One of 11 crystals of space group Pmm2 is to be found whose effective electron mass is 0.298 mₑ, to within 0.010 mₑ. LDA calculations in VASP 6.6.1 treat one candidate at a time. The minimum direct gap of each candidate is known from earlier calculations and listed below.

| candidate | minimum direct gap (eV) |
|---|---|
| LaNbPb2O6 | 1.9 |
| Al3Ga5N8 | 2.2 |
| BaSrTiSnO6 | 3.1 |
| ZrSnPb2O6 | 2.5 |
| BaSrZrTiO6 | 2.5 |
| KLaHf2O6 | 3.6 |
| NbPb2BiO6 | 1.4 |
| KLiTa2O6 | 2.2 |
| KTi2BiO6 | 2.7 |
| BaSrHfTiO6 | 2.5 |
| AlGaIn2As2P2 | 0.8 |

Earlier results for crystals of space group Pmm2 show that those with a larger minimum direct gap mostly have a larger effective electron mass. This guides the choice.

KTi2BiO6 is calculated first and gives 0.967 mₑ. Since the value is too high, the next candidate has a smaller minimum direct gap: AlGaIn2As2P2, with 0.8 eV. Result: 0.068 mₑ. A straight line through the last two results puts the target at a minimum direct gap of about 1.3 eV. Of those left, NbPb2BiO6 (1.4 eV) is nearest and gives 0.526 mₑ. All three runs are done, and none gives the wanted crystal. By the search rule and the results, its minimum direct gap should be between 0.8 eV and 1.4 eV, but no untried candidate falls there. The closest result was 0.526 mₑ, for NbPb2BiO6.